To identify which of 11 crystals that contain aluminium has a band gap of 0.6 eV within 0.1 eV, we calculate the candidates one at a time with r2SCAN in VASP. Earlier calculations report the formation energy of all candidates, and the table below summarises these values.

| candidate | structure | formation energy (eV/atom) |
|---|---|---|
| TiAl9Ni2Pt3 | R3 | −0.69 |
| Al3GaSb4 | Pmm2 | 0.09 |
| Sc2Al2GaN5 | C2/m | −1.44 |
| Al6SbAs4P | Cm | −0.57 |
| Al4Bi2SbAs | P-42m | −0.18 |
| Al7NiPt2Ru4 | P4mm | −0.86 |
| Al5In3Sb8 | P3m1 | −0.22 |
| AlInB2N4 | P-4m2 | −0.62 |
| Al2Cu2TeSeS2 | P1 | −0.75 |
| CsRbAl2As2O7 | Imm2 | −2.35 |
| Al5AgWMo | P4/mmm | −0.09 |

In earlier results for crystals that contain aluminium, the band gap is mostly smaller where the formation energy is higher. This guides which candidate we examine next.

We start with Al5AgWMo, whose band gap comes out at 0.0 eV.

Since the result is too low, the next candidate has a lower formation energy. For Al6SbAs4P (−0.57 eV/atom), we obtain 1.6 eV.

The last two results place the target at a formation energy of about −0.27 eV/atom on a straight line. Nearest among the remaining crystals is Al5In3Sb8 (−0.22 eV/atom), which gave 0.7 eV.

Al5In3Sb8 meets the target with 0.7 eV, after three runs.